Which of 9 crystals of two elements has a volume per atom of 16.5 Å³ within 0.5 Å³? Candidates are calculated one at a time with rVV10 in Quantum ESPRESSO.

The mean atomic mass of each candidate is already known and is listed below.

\begin{tabular}{lrr}
\hline
candidate & structure & mean atomic mass (u) \\
\hline
Ti2Cd & I4/mmm & 69.4 \\
GeP & C2/m & 51.8 \\
InP & R-3m & 72.9 \\
GaSb & wurtzite & 95.7 \\
Li3Bi & Fm-3m & 57.4 \\
CaSi2 & P6/mmm & 32.1 \\
LaAs & rock salt & 106.9 \\
Zr3Al & Pm-3n & 75.2 \\
BP & zinc blende & 20.9 \\
\hline
\end{tabular}

For crystals of two elements, earlier results show that those with a higher mean atomic mass mostly have a larger volume per atom. The next candidate is chosen on this basis.

Starting with InP, the calculated volume per atom is 26.9 Å³. The last value is too high. Moving to a lower mean atomic mass, the next candidate is CaSi2, with 32.1 u. It gives 20.8 Å³. To bring the value down, a crystal with a lower mean atomic mass is taken: BP, at 20.9 u. Its result is 12.0 Å³. The mean atomic mass window set by the results and the search rule, 20.9 u to 32.1 u, contains no untried candidate, so the search ends without a match. The closest result was for CaSi2, which gave 20.8 Å³.